The search covers 8 crystals of space group Cmmm. The goal is a formation energy of -2.194 eV/atom within 0.050 eV/atom, calculated for each candidate in turn with PBEsol in VASP 6.6.1. The table below lists the mean nearest-neighbour distance of each candidate, taken from earlier calculations.

```
candidate  mean nearest-neighbour distance (Å)
Co3RuSi8                                2.3056
Ti4Al3Ga                                2.7820
Nb3Pd                                   2.7482
NbMo3O8                                 1.9811
CoNi3Si8                                2.3010
SrCd2O3                                 2.2350
VCo3Si8                                 2.3083
V5Au                                    2.4863
```

We pick candidates with a simple rule that holds for crystals of space group Cmmm: a larger mean nearest-neighbour distance usually comes with a higher formation energy.

The first candidate is SrCd2O3, and its formation energy comes out as -1.459 eV/atom. Too high, so you choose NbMo3O8, whose mean nearest-neighbour distance is smaller at 1.9811 Å. The calculation gives -2.196 eV/atom. NbMo3O8 meets the target with -2.196 eV/atom, after two runs.